## Screening crystals of two elements for a given maximum zone-centre phonon frequency without LO shift

Which of the 8 crystals of two elements has a maximum zone-centre phonon frequency without LO shift of 251.5 cm⁻¹, to within 20.0 cm⁻¹? Calculations with MACE-MPA-0 in MACE 0.3.16 answer this, taking one candidate at a time. Known mean atomic mass of the candidates:

| candidate | structure | mean atomic mass (u) |
|---|---|---|
| TaAs | I4_1md | 128 |
| TiO2 | Pbcn | 27 |
| Al4Ni3 | C2/m | 41 |
| LaH2 | fluorite | 47 |
| PtSn | NiAs type | 157 |
| NbMo2 | Fmmm | 95 |
| SnC | R3m | 65 |
| FeW3 | Fm-3m | 152 |

For crystals of two elements, earlier results indicate that the maximum zone-centre phonon frequency without LO shift is mostly lower where the mean atomic mass is higher. The search uses this as a guide. The first candidate is PtSn, with a maximum zone-centre phonon frequency without LO shift of 162.1 cm⁻¹. Since the value lies below the target, FeW3 is chosen for its lower mean atomic mass of 152 u. It yields 215.7 cm⁻¹. Too low. Next: TaAs, with a lower mean atomic mass (128 u). Result: 257.2 cm⁻¹. The tolerance is met, and this crystal is the one looked for. The search took three runs.